# Biaxial strain in the (001) plane needed for a chosen volume per atom in SrTiO3 (cubic perovskite)

Which biaxial strain in the (001) plane brings the volume per atom of SrTiO3 (cubic perovskite) to 12.094 Å³ within 0.040 Å³? Runs with PBEsol in VASP 6.6.1 answer this. The available settings are 0, +1.5, +3 and +4.5 %. No other settings can be run.

A first calculation at 0 % returns 11.826 Å³. The value so far is too low. Since stretching a crystal usually gives it more volume, the next setting is +1.5 %. It gives 12.081 Å³. The result meets the tolerance. We stop here.